Search for a target effective hole mass among crystals that contain aluminium

The search looks among 10 crystals that contain aluminium for one with an effective hole mass of 2.84 mₑ, within 0.10 mₑ. Candidates are calculated one by one with r2SCAN+D3(BJ) in VASP 6.6.1. The crystal structures were relaxed beforehand with PBEsol. Earlier calculations provide the band gap of all candidates. They are listed here.

| candidate | band gap (eV) |
|---|---|
| Al5GaSb2As4 (P3m1) | 0.6 |
| AlIn4As5 (R3m) | 0.5 |
| Al2In4As3P3 (Pmm2) | 1.2 |
| AlInO3 (Cm) | 2.4 |
| La3Al3N2O6 (Cm) | 2.9 |
| Al2Ga2InAs5 (I-4m2) | 1.1 |
| Al2In3SbAs4 (Cm) | 0.8 |
| GaAlSb2 (Pmc2_1) | 0.8 |
| AlGaInP3 (Imm2) | 1.8 |
| AlGa4Sb5 (I-4) | 0.8 |

Earlier data on crystals that contain aluminium show that the effective hole mass is mostly larger where the band gap is larger. This holds for crystals that contain aluminium and directs the search.

Al2In4As3P3 comes first and gives an effective hole mass of 0.20 mₑ.

The result falls short of the target. La3Al3N2O6, whose band gap is larger at 2.9 eV, follows and gives 3.97 mₑ.

Linear estimation places the target at a band gap near 2.4 eV. Among the candidates left, AlInO3 lies nearest, at 2.4 eV, and its result is 2.79 mₑ.

This crystal satisfies the target, and no further candidates are needed.